### Step by step: reaching a chosen density of states near the Fermi level in Fe3Ni2 (C2/m) by changing the share of Fe replaced by Mo

Using PBE in the unnamed code, we calculate the density of states near the Fermi level of Fe3Ni2 (C2/m) at several settings of the share of Fe replaced by Mo, looking for the one that gives 0.749 states/eV per atom within 0.040 states/eV per atom. Runs are available at 0, 33.3, 66.7 and 100 % and at no other settings.

To begin, we try 100 %. The result is 0.660 states/eV per atom. The value from the first run, made at the end of the range, is too low. The remaining settings all lie on one side, so 33.3 % comes next. It yields 1.036 states/eV per atom. Since 33.3 % and 100 % bracket the target, the next run goes in between, at 66.7 %. The result is 0.865 states/eV per atom. The search ends without a match. The settings 66.7 % and 100 % sit next to each other, and the target of 0.749 states/eV per atom falls between their results, yet both miss the tolerance. Of the two, 100 % comes closest with 0.660 states/eV per atom. If we draw a straight line between the two results, it meets the target at roughly 86 %.